## Searching crystals that contain zinc for a target effective electron mass

Which of 10 crystals that contain zinc has an effective electron mass of 0.06 mₑ, within 0.01 mₑ? The effective electron mass is calculated with optPBE-vdW in VASP, one candidate at a time. The following values of band gap for the candidates come from earlier calculations.

| candidate | structure | band gap (eV) |
|---|---|---|
| ZnAlPSe | R3m | 1.917 |
| Zn2AlAuTe4 | I-42m | 0.512 |
| Zn2GaPN4 | I-4 | 2.260 |
| NaZn2AlTe4 | I-42m | 1.095 |
| Zn4AlGaAg2Se8 | Amm2 | 0.715 |
| Zn3Be2Se4S | I-4m2 | 1.823 |
| Zn2AlAgSe4 | I-42m | 0.943 |
| Zn2AlAgTe4 | I-42m | 0.876 |
| Zn2GaAgSe4 | I-42m | 0.537 |
| Mg2ZnCdO4 | P3m1 | 0.852 |

For crystals that contain zinc, earlier results show that the effective electron mass is mostly larger when the band gap is larger, so the next candidate is chosen with that in mind.

1. The first calculation, for ZnAlPSe, gives 0.14 mₑ.
2. The result is too high. Next is NaZn2AlTe4, whose band gap is smaller at 1.095 eV, and it gives 0.12 mₑ.
3. That lies above the target. Choosing a smaller band gap leads to Zn4AlGaAg2Se8, at 0.715 eV, which gives 0.08 mₑ.
4. The last two results, joined by a straight line, suggest a band gap of about 0.525 eV. Among the remaining crystals, Zn2GaAgSe4 at 0.537 eV is closest. It gives 0.06 mₑ.

This crystal meets the target within the tolerance, which ends the search.